Goal: among 13 crystals of space group P-4m2 that contain antimony, find one whose lattice parameter a is 4.55 Å, allowing 0.02 Å either way. We run PBE in the unnamed plane-wave code for one candidate at a time.

The table below gives the mean atomic mass of each candidate, which is known beforehand.

<table>
<tr><th>candidate</th><th>mean atomic mass (u)</th></tr>
<tr><td>LiLa2NiSb4</td><td>103.81</td></tr>
<tr><td>Ga6BiSb5</td><td>103.01</td></tr>
<tr><td>AlSbAs2</td><td>74.65</td></tr>
<tr><td>AlInB2Sb4</td><td>81.31</td></tr>
<tr><td>Ga2SbP</td><td>73.05</td></tr>
<tr><td>GaAlSb2</td><td>85.06</td></tr>
<tr><td>Al2SbAs</td><td>62.66</td></tr>
<tr><td>La2ZnNiSb4</td><td>111.12</td></tr>
<tr><td>GaSbAs2</td><td>85.33</td></tr>
<tr><td>In2SbAs</td><td>106.58</td></tr>
<tr><td>InAlSb2</td><td>96.33</td></tr>
<tr><td>La2GaNiSb4</td><td>111.66</td></tr>
<tr><td>AlBSb2</td><td>70.33</td></tr>
</table>

To choose among the candidates, we lean on earlier results for crystals of space group P-4m2 that contain antimony. In those, a higher mean atomic mass mostly came with a larger lattice parameter a.

The first candidate, Al2SbAs, gives 4.23 Å. That is too low, so we pick a crystal with a higher mean atomic mass next: InAlSb2, whose mean atomic mass is 96.33 u. It gives 4.54 Å. This crystal meets the target of 4.55 Å within the tolerance, and the search ends.